The candidates are 9 crystals of space group Fmm2 that contain sulfur. The goal is a formation energy of -0.4846 eV/atom, within 0.0200 eV/atom. We calculate the formation energy of one candidate after another, with PET-OMAD-S in UPET. The table below gives the volume per atom for each candidate. The values come from earlier calculations.

```
candidate     volume per atom (Å³)
Si2Se3S                     19.042
Ge2Se3S                     20.682
Pb2Se3S                     25.386
Li3PSe2S2                   20.699
Ga2Tl2TeSe2S                26.035
Sn2Pb2SeS3                  25.548
Ag3SBr                      21.422
Sn2Se3S                     23.900
Zn2Cd2TeSeS2                24.739
```

We choose by volume per atom. For crystals of space group Fmm2 that contain sulfur, a larger volume per atom has mostly gone with a lower formation energy.

1. Si2Se3S is calculated first. Its formation energy is 0.1082 eV/atom.
2. This is too high, so we need a larger volume per atom. Sn2Se3S has 23.900 Å³. Its result is -0.2305 eV/atom.
3. Too high. Next is Ga2Tl2TeSe2S, whose volume per atom is larger (26.035 Å³). The result is -0.4849 eV/atom.

This is the crystal we were looking for.